The question was which of 11 crystals of three elements would give a minimum direct gap of 3.9 eV, with a tolerance of 0.1 eV. Candidates were calculated one after the other with PBEsol+D3(BJ) in GPAW. The calculations started from crystal structures that had been relaxed with PBE+D3(BJ). The following table lists the mean atomic mass, already known for each candidate.

```
candidate  structure  mean atomic mass (u)
In2SeS            Cm                 85.17
In3Se2S           Cm                 89.08
AlB7N8          Cmm2                 13.42
AlGa5N6        P-6m2                 38.30
GeSiC2         P-6m2                 31.18
NaBBr4          Cmcm                 58.90
SnSeS         P6_3mc                 76.58
LiBiCl4         C2/m                 59.62
AlB3N4          Pmm2                 14.43
ZnB2I8         P-3m1                100.20
LiBiBr4         C2/m                 89.26
```

The choice of the next candidate followed earlier results for crystals of three elements, in which a higher mean atomic mass was mostly accompanied by a smaller minimum direct gap. In2SeS was taken first, and its minimum direct gap came out at 0.5 eV. With the result too low, we chose AlB7N8, whose mean atomic mass of 13.42 u was lower. Its calculation gave 3.9 eV. That result matched 3.9 eV within the tolerance, so the search stopped after two runs.